For 12 crystals that contain carbon, the aim is to find one with a minimum direct gap of 3.34 eV (tolerance 0.10 eV). The minimum direct gap was obtained one candidate at a time, using PBEsol in GPAW. Earlier calculations provide mean nearest-neighbour distance for all candidates, as summarised below.

\begin{tabular}{lrr}
\hline
candidate & structure & mean nearest-neighbour distance (Å) \\
\hline
K2PtC2 & P-3m1 & 2.09 \\
SnCO4 & C2 & 1.64 \\
K4HgCS & R3m & 2.69 \\
CO2 & P2\_13 & 1.25 \\
Si3SnC4 & Amm2 & 1.92 \\
SiSn2CO8 & Cmmm & 1.66 \\
CsLu2AsC & P4mm & 2.65 \\
NaLiC2 & Imm2 & 1.83 \\
ZrSiC2 & Cm & 1.97 \\
Ga2CS & R3m & 2.09 \\
ZrSiC2 & R3m & 1.97 \\
Si3GeC4 & Cm & 1.90 \\
\hline
\end{tabular}

The choice was guided by a trend seen in earlier results for crystals that contain carbon: a larger mean nearest-neighbour distance mostly comes with a smaller minimum direct gap. CsLu2AsC was calculated first and gives 0.67 eV. The value is too low. A candidate with a smaller mean nearest-neighbour distance, NaLiC2 at 1.83 Å, was calculated next and yields 3.40 eV. With the target of 3.34 eV matched within tolerance, the search ends at this crystal after two runs.